Using the chgnet package with CHGNet 0.3.0+D3(BJ), we screen 8 crystals that contain tellurium one by one for a mean nearest-neighbour distance of 2.643 Å within 0.010 Å.

The table gives the known mean atomic mass of every candidate.

<table>
<tr><th>candidate</th><th>mean atomic mass (u)</th></tr>
<tr><td>MgZnTe2 (R3m)</td><td>86</td></tr>
<tr><td>ZnTe (zinc blende)</td><td>96</td></tr>
<tr><td>W2TeS3 (Pmc2_1)</td><td>99</td></tr>
<tr><td>CdTe (zinc blende)</td><td>120</td></tr>
<tr><td>Bi2Te3 (R-3m)</td><td>160</td></tr>
<tr><td>HfSn3Te8 (P-3m1)</td><td>130</td></tr>
<tr><td>MnBi2Te2Se2 (R-3m)</td><td>127</td></tr>
<tr><td>HgTe (zinc blende)</td><td>164</td></tr>
</table>

Among crystals that contain tellurium, a higher mean atomic mass has mostly gone with a larger mean nearest-neighbour distance in earlier results, and this guides the search. First, CdTe is calculated: 2.824 Å. The result exceeds the target. Next is ZnTe, with a lower mean atomic mass of 96 u, which yields 2.638 Å. This is the crystal sought, found after two runs.